**Finding the pressure that gives ThBi2 (P4/nmm) a target density**

Using r2SCAN+SOC in the unnamed plane-wave code, the pressure was adjusted from run to run to bring the density of ThBi2 (P4/nmm) to 11.8 g/cm³, within 0.1 g/cm³. The available settings are limited to 0, 1, 2 and 4 GPa.

A first calculation at 0 GPa returns 11.2 g/cm³. It is known that pressure raises the density. As the value at this point was too low, 2 GPa was chosen next and returned 11.5 g/cm³. From a linear estimate the target should lie at roughly 4.0 GPa. The run is made at 4 GPa, the closest available setting, and returns 11.8 g/cm³. The value is accepted, being within the tolerance, and the search ends.